For MoS2 (P6_3/mmc), we look for the strain along [11-20] under uniaxial stress that brings the minimum direct gap to 1.650 eV, within 0.008 eV. The runs are done with LDA in GPAW 26.7.0 with local orbitals. All calculations start from structures that had been relaxed with r2SCAN+D3(BJ). Runs can only be done at -1, 0, +1 and +2 %. Nothing in between is available.

A first run at 0 % gives a value of 1.632 eV.

Too low so far, and one run alone gives no direction. At +2 %, the second run yields 1.548 eV.

Since the last step led away from the target, we go to the other side, to -1 %, and obtain 1.673 eV.

Neither -1 % nor 0 %, adjacent among the available settings, gives a result within the tolerance, although their results enclose 1.650 eV. The closer of the two is 0 % with 1.632 eV. A linear estimate places the crossing at about -0.4 %.